The aim is to find the number of layers that brings the electron affinity of WS2 (P6_3/mmc) to 4.048 eV within 0.020 eV, using LDA calculations performed in PySCF. Geometries were taken from a prior relaxation with PBE+D3(BJ). The available runs are restricted to the settings 1, 2, 3 and 4 layers.

The first run, at 3 layers, gives 4.382 eV. The result lies above the target. To establish the direction, a second calculation is carried out at 1 layer, which yields 4.055 eV. The result agrees with the target of 4.048 eV within the tolerance, so no further run is needed.